We wanted to find the pressure at which the volume per atom of AlBSbN (Pmm2) came to 13.395 Å³, within 0.080 Å³, and answered this with PET-MAD-S 1.6 calculations in UPET. Runs could be carried out only at 0, 3, 6, 9 and 12 GPa, so the search was restricted to these settings.

Starting at 3 GPa, we found 14.164 Å³. The result so far was too high. Since pressure lowers the volume per atom, the next run used 9 GPa, which gave 13.408 Å³. The value was within the tolerance of the target, which ended the search.